Searching crystals of three elements for a target density of states near the Fermi level

Goal: find among 12 crystals of three elements one with a density of states near the Fermi level of 0.53 states/eV per atom within 0.02 states/eV per atom. Candidates are calculated one after another using vdW-DF in SIESTA. Before these calculations, the geometries were relaxed with rev-vdW-DF2.

Each candidate's mean atomic mass is known in advance:

| candidate | mean atomic mass (u) |
|---|---|
| Ag4NCl (P-6m2) | 80.16 |
| NbWS4 (P-6m2) | 67.50 |
| WPBr (P-6m2) | 98.24 |
| NbReS4 (P-6m2) | 67.89 |
| TiNbS4 (P-6m2) | 44.84 |
| ScB3N4 (Pmm2) | 16.68 |
| B3SbN4 (Pmm2) | 26.28 |
| ReMoTe4 (P-6m2) | 132.09 |
| WAsBr (P-6m2) | 112.89 |
| WSbBr (P-6m2) | 128.50 |
| ZrPt2Se6 (P-3m1) | 106.13 |
| ZrSi3C4 (Pmm2) | 27.94 |

Known trend for crystals of three elements: mean atomic mass and density of states near the Fermi level mostly rise together. The choice of candidates follows this.

The first candidate is WPBr. Its density of states near the Fermi level comes out as 0.91 states/eV per atom.

Too high. So the next pick has a lower mean atomic mass. TiNbS4, with 44.84 u, gives 0.53 states/eV per atom.

This is the crystal the search was for. The search ends.